Sifting through crystals of three elements in pursuit of a given effective hole mass

Here the search runs over 16 crystals of three elements: the aim is an effective hole mass of 4.181 mₑ, within 0.200 mₑ, and each candidate is calculated on its own with PBEsol in GPAW.

For each candidate, the minimum direct gap has already been calculated. Those values are as follows.

| candidate | minimum direct gap (eV) |
|---|---|
| Cs3CuGe4 (Pmmn) | 1.012 |
| KPbCl3 (cubic perovskite) | 1.750 |
| Zn2TeSe (Pm) | 0.971 |
| WSnO4 (P2_13) | 3.593 |
| Si6Ge7Sn (R3) | 1.218 |
| GaIn3S6 (R3) | 0.627 |
| Na2ZnSe2 (Ibam) | 1.841 |
| YAlO3 (P3m1) | 3.047 |
| NaGaS2 (I4/mcm) | 2.580 |
| Ge2N2O (Imm2) | 3.035 |
| Al4SiO8 (C2/m) | 4.545 |
| Ge3SnO8 (Cmmm) | 1.133 |
| KLiGe2 (Imm2) | 0.871 |
| BaSeS3 (P2_1/m) | 0.800 |
| LiInTe2 (P3m1) | 0.943 |
| Hf2SiN4 (Cc) | 2.367 |

Looking at earlier results for crystals of three elements, a larger minimum direct gap generally comes with a larger effective hole mass. This trend, limited to crystals of three elements, shapes the search. Beginning with Na2ZnSe2, we obtain an effective hole mass of 0.508 mₑ. Since the value is below the target, a crystal with a larger minimum direct gap comes next. WSnO4, whose minimum direct gap is 3.593 eV, yields 4.312 mₑ. With that result, the search has found its crystal, after two runs.